This study searches for the strain along [010] under uniaxial stress that brings the band gap of MgZn2CdTe4 (Pmm2) to 1.05 eV, to within 0.01 eV, using PBE calculations in Quantum ESPRESSO. Only the settings 0, +1.5, +3 and +4.5 % were available for the runs.

The search begins at 0 %, with a result of 1.10 eV.
The opening run sat at one end of the available settings, and the value it produced was too high. The remaining candidates all lie on one side, so +1.5 % comes next. Its result is 1.05 eV.
The value is close enough to the target, and the search ends after two runs.